The aim is to find the share of S replaced by Se at which BiSbS3 (single layer) has a lattice parameter b of 7.0029 Å (tolerance 0.0080 Å). Calculations were run with PBE in VASP. The available settings are limited to 0, 33.3, 50, 83.3 and 100 %.

The search begins at 83.3 %, which yields 7.1111 Å.

As the result exceeds the target and one run cannot indicate the way to go, a further calculation is done at 50 %, with a result of 7.0253 Å.

Still short of the target, though heading the right way. Continuing to 33.3 % gives 6.9867 Å.

Neither 33.3 % nor 50 % gives a result within the tolerance, although 7.0029 Å lies between them. Of the two, 33.3 % is nearer, with 6.9867 Å. A linear estimate between the two results puts the target at about 40 %.